**Crystals of three elements: a search by maximum atomic spin moment**

The question is which of 9 crystals of three elements has a maximum atomic spin moment of 3.744 μB, to within 0.070 μB. To answer it, we calculate the maximum atomic spin moment candidate by candidate, using rSCAN in Quantum ESPRESSO. A different method, PBEsol, was used earlier to relax the crystal structures.

Here is the density of states near the Fermi level for each candidate, as found in earlier calculations:

```
candidate  structure  DOS within 0.2 eV of the Fermi level (states/eV per atom)
CoNiRu          P3m1                                                       1.12
Co2PdPt         Pmmm                                                       0.81
Fe6NiPt       P4/mmm                                                       0.60
Mn3Co3Ni2       P4mm                                                       0.57
Fe2PdPt         Pmmm                                                       0.58
Mn2FeNi       P4/mmm                                                       0.58
Mn3Ni2Pt3       P4mm                                                       0.41
Ti3MnS6          R-3                                                       0.34
CdCuO2          P3m1                                                       0.43
```

Here is a helpful pattern from earlier results: among crystals of three elements, the maximum atomic spin moment mostly falls as the density of states near the Fermi level rises. So we let the density of states near the Fermi level guide our choice.

1. For Fe6NiPt, the first one we try, the maximum atomic spin moment is 3.131 μB.
2. To bring the value up, we go to a crystal with a lower density of states near the Fermi level: CdCuO2, at 0.43 states/eV per atom. This gives 0.615 μB.
3. This time the rule of thumb did not work: the result for CdCuO2 moved away from the target. Other things besides the density of states near the Fermi level matter, and the search goes on. We are below the target, which points to a lower density of states near the Fermi level. The next candidate is Ti3MnS6, with a density of states near the Fermi level of 0.34 states/eV per atom, and it gives 3.700 μB.

This crystal meets the target of 3.744 μB, so no more candidates need to be checked. In total the search took three runs.